Target: a minimum optical phonon frequency of 75 cm⁻¹, tolerance 3 cm⁻¹, among 12 crystals of space group P3m1. The calculations use PET-OMat-S in UPET and treat one candidate at a time.

Each candidate already has a calculated volume per atom. The values are these:

```
candidate,volume per atom (Å³)
Sr3SiSe,35.51
AlGaIn4N6,14.42
Co3Ni2Ru,11.47
ZnCd7Se8,29.12
HfSi2C3,12.35
Al4Ni3Cu2Ru,13.86
Hf3W3CN5,11.06
Al4Ir2Ru2Mo,17.10
TaMo2CN2,10.55
Ca2SbI,39.61
Cs3SbAsCl9,34.45
InTlSbN,24.34
```

In crystals of space group P3m1, a larger volume per atom usually comes with a lower minimum optical phonon frequency, according to earlier results. The search relies on this.

The first candidate is HfSi2C3, with a minimum optical phonon frequency of 94 cm⁻¹.

The value is too high. Next comes AlGaIn4N6, with a larger volume per atom of 14.42 Å³, and it gives 53 cm⁻¹.

A straight line through the last two results puts the target at a volume per atom of about 13.31 Å³. Of the remaining candidates, Al4Ni3Cu2Ru comes closest (13.86 Å³) and gives 75 cm⁻¹.

The value falls within the tolerance, which makes this the crystal the search looks for.